Candidates from 13 crystals that contain tantalum are calculated one by one with PBEsol in the unnamed plane-wave code until one has a maximum zone-centre phonon frequency without LO shift of 666 cm⁻¹ within 20 cm⁻¹. The table gives the known mean atomic mass of each candidate.

```
candidate,structure,mean atomic mass (u)
TiTaC2,Pmmn,63
LiTa2AgS6,R3,67
Li3TaO4,Pmn2_1,33
TaMo2,P-3m1,124
TaNbBi2,Cm,173
TiTaAg2,P-6m2,111
Ta2Nb2VN5,P-6m2,67
MgTaPt2,P4/mmm,149
Ba2TaInO6,Fm-3m,67
TiTa2N3,Amm2,75
TaNiSi4,R-3m,59
KBaTa2O6,Fm-3m,63
ZrHfTa2Si2,Fmm2,115
```

Among crystals that contain tantalum, a higher mean atomic mass has mostly gone with a lower maximum zone-centre phonon frequency without LO shift in earlier results. The choice is guided by this.

1. The first candidate, TiTa2N3, gives 591 cm⁻¹.
2. Being too low, the result calls for a lower mean atomic mass. TiTaC2, with 63 u, gives 672 cm⁻¹.

It is thus the crystal sought, identified after two runs.